Which of 14 crystals that contain zinc has a Young's modulus of 106 GPa, within 3 GPa? To answer this, candidates are calculated one after another using PET-OMAD-S in UPET 0.3.1.

The candidates and their mean nearest-neighbour distance, as obtained in earlier calculations, are tabulated below.

```
candidate    structure  mean nearest-neighbour distance (Å)
TaZnSb2            R3m                                 2.63
Zn2Cd3HgSe6         Cm                                 2.52
ZnHgAsBr           R3m                                 2.53
Zn4TeSeS2          R3m                                 2.38
Zn2Cd3Se3S2         Cm                                 2.42
ZnAlGaSe4          I-4                                 2.42
ZnHgSe2         Pmn2_1                                 2.49
Zn2Cd2SeS3          Cm                                 2.40
MgZnCdTe3         P3m1                                 2.71
Ca4ZnCdN4         Cmmm                                 2.11
SrZn2P2          P-3m1                                 2.55
Zn5SeS4            R3m                                 2.33
Zn2Pb2TeSe3         Pm                                 2.57
ZnCu2GeS4        I-42m                                 2.27
```

In earlier work on crystals that contain zinc, those with a larger mean nearest-neighbour distance were mostly found to have a lower Young's modulus. Candidates are picked with this in mind. The first candidate is Zn4TeSeS2, whose Young's modulus comes out at 75 GPa. With the value below the target, a candidate with a smaller mean nearest-neighbour distance is needed, and ZnCu2GeS4 (2.27 Å) gives 87 GPa. The value falls short of the target, so the next candidate should have a smaller mean nearest-neighbour distance. Ca4ZnCdN4, at 2.11 Å, gives 104 GPa. The result is within tolerance of the target, which identifies this as the crystal sought.